Using MACE-MPA-0+D3(BJ) in MACE, runs at several settings of strain along [100] under uniaxial stress are made until the transverse strain of ZnSb (Pbca) lies within 0.1 % of -0.3 %. At settings other than -2, -1, +1 and +2 %, no runs are possible.

To begin, +2 % is tried, giving -0.6 %.
Next step: +1 %, chosen because the value is too low and a crystal that is stretched in one direction usually shrinks across it. This run gives -0.3 %.
The search therefore ends here, after two runs, with a result close enough to -0.3 %.